This section records a search for the biaxial strain in the (100) plane that brings the strain normal to the plane of Si3Ge5 (Pmm2) to 0.8 %, with a tolerance of 0.1 %. All runs use Tersoff in LAMMPS. Calculations are available only at the following settings: -1.5, -0.75, +0.75 and +1.5 %.

A first calculation at +0.75 % gives −0.4 %. It is known that a crystal that is stretched in a plane usually gets thinner across it. With the current value too low, the next run therefore uses −1.5 % and returns 0.8 %. The result agrees with the target of 0.8 % within the tolerance, so the search stops here.